# The effective electron mass of Zr3HfO8 (P-4m2) as a function of biaxial strain in the (001) plane

This section locates, by PBEsol calculations in Quantum ESPRESSO, the biaxial strain in the (001) plane for which the effective electron mass of Zr3HfO8 (P-4m2) equals 0.89 mₑ within 0.01 mₑ. Calculations are available only at -2, -1, 0, +1 and +2 %.

A first run at 0 % returns 0.83 mₑ. The result lies below the target. To establish the direction, a second run at −2 % is needed, and it gives 0.89 mₑ. With this, the search for 0.89 mₑ is complete after two runs.